The pressure at which the mean nearest-neighbour distance of HgGeO3 (R32) reaches 1.9838 Å, within 0.0020 Å, is sought by calculations with PBEsol in GPAW. No settings other than 0, 3, 6 and 12 GPa were considered in the runs.

The first calculation, at 12 GPa, results in 1.9584 Å.

It is known that pressure usually brings the atoms closer together. As the current value is too low, 6 GPa is run next and gives 1.9745 Å.

From the last two runs, a straight line suggests about 2.5 GPa. The closest setting available is 3 GPa, which yields 1.9836 Å.

This result lies within the tolerance, so no further runs are made.